Question: which of 11 crystals that contain lanthanum has a formation energy of −0.594 eV/atom, within 0.100 eV/atom? The formation energy is calculated with PBE in SIESTA 5.4.2, one candidate at a time. Earlier calculations give the volume per atom of each candidate:

```
candidate    structure  volume per atom (Å³)
LaScTa2O8           P2                13.093
SrCa4La3         Im-3m                40.272
LaGaO3            Imma                12.309
La2Zn17           R-3m                16.244
CaLa2Cu2O6      I4/mmm                13.132
LaCu2Ge2        I4/mmm                18.533
LaTiSO2         P4/mmm                15.388
LiLa3In4          I4mm                29.698
Li2LaGa        Heusler                20.680
La2AgAu4Sn        R-3m                23.006
LaIn3       Cu3Au type                27.715
```

Among crystals that contain lanthanum, earlier results link the two properties. When the volume per atom is larger, the formation energy is mostly higher. The choice follows this. LaTiSO2 is calculated first. It gives −2.614 eV/atom. The result is below the target. So the next pick is LiLa3In4, with a larger volume per atom of 29.698 Å³. It gives −0.441 eV/atom. By a linear estimate the target lies at a volume per atom near 28.690 Å³. Among those left, LaIn3 is closest (27.715 Å³). Its result: −0.475 eV/atom. From the last two results, a straight line gives a volume per atom of about 20.774 Å³. The candidate Li2LaGa, at 20.680 Å³, is nearest. It gives −0.275 eV/atom. The result for Li2LaGa moved away from the target. This goes against the rule of thumb. So the volume per atom is not all that counts. The search goes on. Since the result is too high, the next candidate has a smaller volume per atom. This is LaCu2Ge2, with 18.533 Å³. Its result: −0.527 eV/atom. The result is within the tolerance. The search ends with this crystal.